Which of 11 crystals of two elements has a volume per atom of 33.0 Å³, within 0.9 Å³? To find out, the volume per atom was calculated for one candidate after another with PBE in the unnamed code. For each candidate, the known mean atomic mass is shown in the table below.

| candidate | structure | mean atomic mass (u) |
|---|---|---|
| Si4O | P4/m | 25.67 |
| SrRe3 | P-62m | 161.56 |
| SiB2 | P4/mmm | 16.57 |
| RhO | P4/mmm | 59.45 |
| BiC | CsCl type | 110.50 |
| SrRe6 | Im-3m | 172.13 |
| In2P | P3_121 | 86.87 |
| Sc4Si | P-1 | 41.58 |
| SiGe7 | R-3m | 67.06 |
| W3Bi | Cu3Au type | 190.12 |
| BaTe | Imm2 | 132.47 |

Previous results indicate that, for crystals of two elements, those with a higher mean atomic mass tend to have a larger volume per atom as well. I used this to select the candidates.

The calculation for SiGe7, the first candidate, gives 23.4 Å³. Since the result is too low, I moved to In2P, whose mean atomic mass is higher at 86.87 u, and this gives 33.5 Å³. This is close enough to 33.0 Å³ to meet the tolerance, so this crystal is the one that was wanted.